In this section I look for the biaxial strain in the (100) plane that brings the density of Cu3Ag3Sn2 (Pm) to 9.096 g/cm³, within 0.008 g/cm³, with calculations done in MACE at the MACE-MPA-0 level. Only the settings -2, -1, 0, +1 and +2 % were available for the runs.

The search begins at -2 %, where the result is 9.266 g/cm³. It is known that stretching a crystal usually lowers its density. As the current value was too high, this pointed towards 0 %, and that run returned 9.209 g/cm³. Because the last step was in the right direction but too small, +2 % was tried next, further along, and it gives 9.096 g/cm³. This meets the target of 9.096 g/cm³ within the tolerance, which brought the search to an end.